Task: find which of 11 crystals that contain gallium has a Debye temperature of 410.3 K, within 20.0 K. Debye temperature calculated one candidate at a time with PET-OMAD-S+D3(BJ) in UPET. Known values of volume per atom from previous calculations, per candidate:

<table>
<tr><th>candidate</th><th>structure</th><th>volume per atom (Å³)</th></tr>
<tr><td>GaInAs2</td><td>Pmm2</td><td>24.59</td></tr>
<tr><td>AlGa3P4</td><td>P-4m2</td><td>19.65</td></tr>
<tr><td>Ga6As5P</td><td>P3m1</td><td>21.55</td></tr>
<tr><td>Al2Ga3As2P3</td><td>R3m</td><td>20.64</td></tr>
<tr><td>YSc5GaN7</td><td>Cm</td><td>11.12</td></tr>
<tr><td>ScGa2In3N6</td><td>C2/m</td><td>11.07</td></tr>
<tr><td>Sc2AlGa2N5</td><td>R3m</td><td>9.66</td></tr>
<tr><td>ScAl2GaN4</td><td>R3m</td><td>9.09</td></tr>
<tr><td>Al2Ga4P3N3</td><td>C222</td><td>14.66</td></tr>
<tr><td>AlGaPN</td><td>P3m1</td><td>14.64</td></tr>
<tr><td>Al4GaP5</td><td>Cm</td><td>19.88</td></tr>
</table>

Guide for the search: in earlier results for crystals that contain gallium, Debye temperature mostly falls as volume per atom rises, a larger volume per atom going with a lower Debye temperature. The first candidate, Ga6As5P, gives 324.3 K. Below target, so smaller volume per atom next: AlGa3P4, volume per atom 19.65 Å³, gives 419.4 K. Accepted as the crystal looked for. Total: two runs.